**Finding the biaxial strain in the (0001) plane that gives BiTeCl (P6_3mc) a chosen band gap**

We want to find the biaxial strain in the (0001) plane at which BiTeCl (P6_3mc) has a band gap of 2.295 eV, give or take 0.010 eV. To find it, we run PBE0 calculations in PySCF 2.15.1. Before these calculations, all structures were relaxed with PBE+D3(BJ). The available settings are limited to -0.8, 0, +0.8 and +1.6 %.

Our first try is at 0 %, which gives 2.380 eV. Too high so far. To see which way the value moves, we make a second run at +1.6 %, which gives 2.213 eV.

Drawing a straight line through the last two results, we expect the target near +0.81 %. We take the closest available setting, +0.8 %, and get 2.300 eV. This is close enough to the target, and no further runs are needed.